## Finding a target work function among films that contain germanium

We search among 12 films that contain germanium for one with a work function of 4.621 eV within 0.040 eV, computing one candidate after the other with PBEsol in Quantum ESPRESSO. Earlier calculations supply the mean nearest-neighbour distance for all candidates. We list them in the table below.

```
candidate        crystal structure                    film  mean nearest-neighbour distance (Å)
ZrNiGe2(100)                Pmn2_1                   7.8 Å                               2.4739
TiTaSiGe(11-20)                  –  7 Å, Ge at the surface                               2.4968
VGe2Sb(11-20)                  R3m                   5.4 Å                               2.5074
NiPdGe2(010)                P2_1/m                   7.0 Å                               2.3470
IrGe(010)                     Pnma                   7.1 Å                               2.4137
GeO2(001)                 I4_1/amd                   9.1 Å                               1.8870
Hf2Ge(101)                  I4/mcm                   4.1 Å                               2.7648
Hf3Ge2(100)                 P4/mbm                  10.7 Å                               2.6828
Pd2SiGe(010)                P2_1/m                   5.2 Å                               2.4026
TiTaSi2Ge2(100)                 C2                   8.5 Å                               2.5826
WSiGe(100)                    I4mm                   4.9 Å                               2.5117
RuGe(110)                CsCl type                   8.5 Å                               2.5420
```

We let earlier results guide the choice: for films that contain germanium, the work function is mostly smaller where the mean nearest-neighbour distance is larger. The search begins with Hf3Ge2(100) and obtains 3.946 eV. That is too low, so we take a crystal with a smaller mean nearest-neighbour distance: TiTaSiGe(11-20), with 2.4968 Å. It gives 4.598 eV. With this the target 4.621 eV is reached, and this crystal is our answer. The search uses two runs.